## CsBaSb4 (Pm): setting the density by varying the biaxial strain in the (100) plane

A density of 5.035 g/cm³, within 0.006 g/cm³, is targeted for CsBaSb4 (Pm) by varying the biaxial strain in the (100) plane. All runs were made in UPET 0.3.1 with PET-OMat-S. The available settings are limited to -1, -0.5, 0, +0.5 and +1 %.

The initial run was done at 0 % and yields 5.058 g/cm³.

The value so far is too high. Since stretching a crystal usually lowers its density, the next run uses +1 %, which gives 5.012 g/cm³.

The linear estimate based on the last two points is about +0.50 %. Since +0.5 % is the nearest setting that can be used, it was run next and yields 5.038 g/cm³.

This falls within the tolerance, so the search is complete after three runs.